We sought, among 11 crystals that contain aluminium, a crystal with a Debye temperature of 630 K to within 10 K. Candidates were calculated one after another with LDA using CP2K.

The mean atomic mass of each candidate is already known and is listed below.

| candidate | structure | mean atomic mass (u) |
|---|---|---|
| Al3AsP2 | P3m1 | 36.3 |
| Al2CuAgTe4 | I-42m | 92.0 |
| AlN | zinc blende | 20.5 |
| ZnAlGaSiAs4 | I-4 | 61.2 |
| AlNi | CsCl type | 42.8 |
| Al2SbAs | P-4m2 | 62.7 |
| LaAlGa | P-6m2 | 78.5 |
| LaAl2 | cubic Laves | 64.3 |
| Al2GaSb2As | Cm | 73.7 |
| Al2GaIn3P6 | P3m1 | 54.5 |
| Al4Sb3As | P-43m | 68.5 |

For crystals that contain aluminium, earlier results indicate that the Debye temperature is mostly lower where the mean atomic mass is higher. The search made use of this relation. The calculation for AlN, taken first, gives 943 K. Since the result is too high, Al2GaIn3P6, whose mean atomic mass is higher at 54.5 u, was calculated next, giving 373 K. Linear estimation from the two most recent results points to a mean atomic mass of about 39.2 u. Among the remaining crystals, Al3AsP2, with 36.3 u, is closest and gave 485 K. The search concluded without a match. On the basis of the results obtained and the rule that guided the selection, the desired crystal should have a mean atomic mass between 20.5 u and 36.3 u, but none of the untried candidates falls within this interval. The closest result was that of Al3AsP2, at 485 K.